The task is to find the biaxial strain in the (11-20) plane that brings the shear modulus of GeTe (R3m) to 24.72 GPa within 0.40 GPa. I use PBEsol in Quantum ESPRESSO 7.5 for each run. Only the following settings can be computed: 0, +1, +2 and +3 %.

Starting at 0 %, I get 33.51 GPa. Starting from the extreme setting gave a value that is too high, so I move inward to +1 %. The result is 30.86 GPa. A straight line through the last two runs reaches the target at about +3.3 %. The nearest available setting is +3 %, which gives 24.95 GPa. With 24.95 GPa at +3 %, the target of 24.72 GPa is reached, after three runs in total.

Here is the full list of runs, kept in the order I ran them.

```
strain (%)  shear modulus (GPa)
0                         33.51
1                         30.86
3                         24.95
```